### Finding the biaxial strain in the (0001) plane at which Hf2Se3S (P3m1) reaches a given minimum direct gap

The aim was to find the biaxial strain in the (0001) plane at which the minimum direct gap of Hf2Se3S (P3m1) reached 1.55 eV, within 0.01 eV. Calculations with r2SCAN+rVV10 in VASP were used to answer this. Calculations could be carried out only at -2, -1, 0, +1 and +2 %.

At 0 %, the first run gave 1.60 eV. The value was above the target. Since one run gave no direction, a second run followed at +2 %, giving 1.66 eV.

Following a straight line through the last two points, the target was expected at about -1.7 %. The next run, at -2 %, gave 1.50 eV. A straight line through the last two runs reached the target at about -0.7 %. The nearest setting available was -1 %, which gave 1.55 eV. This value was accepted as within the tolerance, which ended the search.